Take 14 crystals that contain selenium. We look for a band gap of 3.382 eV, with a tolerance of 0.100 eV. We calculate one crystal after another with HSE06 in VASP 6.6.1. The atoms were not relaxed in these runs. That step had been done before, with r2SCAN.

One thing is known in advance: the mean atomic mass. This table gives it for each candidate.

| candidate | structure | mean atomic mass (u) |
|---|---|---|
| Sr2Li2SeSF2 | P4mm | 42.3 |
| ZnCd3HgSe5 | Cc | 99.8 |
| Mg2Hg4Se3S3 | P3m1 | 98.7 |
| VSe | Cmcm | 65.0 |
| Be2SeS | P-4m2 | 32.3 |
| MgZn2SeS2 | P3m1 | 49.7 |
| In2Se2S | Imm2 | 83.9 |
| AlCuSe2 | I-42d | 62.1 |
| Sc2Ge2Te4Se | Cm | 91.6 |
| FeCu2SnSe4 | I-42m | 77.2 |
| Mg2CdSeS2 | Cmc2_1 | 50.7 |
| ZnCdCu4Ge2Se8 | Amm2 | 75.6 |
| Sn4PbTe4Se | I4/mmm | 127.1 |
| Cu2ZnSnSe4 | I-4 | 78.4 |

Among crystals that contain selenium, earlier results link the two properties. A higher mean atomic mass mostly comes with a smaller band gap. That guides the next choice.

The search begins with ZnCd3HgSe5. Its band gap is 1.277 eV.

Too low. We move to AlCuSe2, whose mean atomic mass is lower at 62.1 u. That gives 2.298 eV.

We fell short. So we pick Sr2Li2SeSF2, which has a lower mean atomic mass of 42.3 u. The result is 4.317 eV.

Use the last two results for a linear estimate. It gives a mean atomic mass near 51.5 u. The best match left is Mg2CdSeS2, at 50.7 u, which gives 3.418 eV.

That is close enough to the target. This crystal is the one, and it took four runs to find.